The aim is the pressure that brings the lattice parameter b of AlGaAsP (Pmc2_1) to 6.828 Å within 0.006 Å. The calculations use CHGNet 0.3.0 in the chgnet package. Calculations are available only at 0, 0.5, 1, 1.5 and 2 GPa.

The calculation at 1.5 GPa, the starting point, gives 6.755 Å. It is known that pressure usually shortens the lattice parameters. As the result was too low, the search moved to 1 GPa and obtained 6.786 Å. The linear estimate from the last two runs places the target near 0.32 GPa. We run at 0.5 GPa, the closest available setting, and obtain 6.825 Å. The target of 6.828 Å is thus met within the tolerance, and the search stops here.